The target was a strain normal to the plane of 1.031 % for FeO (rock salt), within 0.200 %, reached by varying the biaxial strain in the (001) plane. The calculations used PBEsol in Quantum ESPRESSO. Runs were possible only at -2, -1, +1 and +2 %.

The search started at +2 %, which gave −1.882 %. It is known that a crystal that is stretched in a plane usually gets thinner across it. Because the current value was too low, +1 % was chosen next. It gave −0.953 %. From a straight line through the last two points, the target lay at about −1.1 %. A run at the nearest available setting, −1 %, returned 1.040 %. As this lay within the tolerance, the search stopped here, having used three runs.